We want the pressure at which In2Cu (CdI2 type) has a lattice parameter c of 6.269 Å, to within 0.001 Å. To find it we run PBEsol in the unnamed code at several settings. Only 0, 1, 2 and 4 GPa are available as settings for a run.

We start at 2 GPa and get 6.282 Å.

Our last value was too high, and since pressure usually shortens the lattice parameters, we know where to look next. The run at 4 GPa gives 6.269 Å. That meets the target: at 4 GPa the result is 6.269 Å, after two runs in total.